**Tuning the change in volume per atom of V2CuS4 (spinel) by pressure**

Using PET-OMat-S in UPET 0.3.1, we looked for the pressure at which the change in volume per atom of V2CuS4 (spinel) comes to −6.42 %, allowing a deviation of 0.20 %. Calculations are available only at 1.5, 3, 4.5 and 6 GPa, so the answer is limited to these settings.

The search began at 3 GPa, where the value is −3.24 %. This is too high, and since one run does not show which way to go, we made a second run at 1.5 GPa, which gives −1.66 %. A linear estimate from the last two runs points to about 6.0 GPa. We used 6 GPa, as near to this as possible, and found −6.46 %. This is within the tolerance, which ends the search after three runs.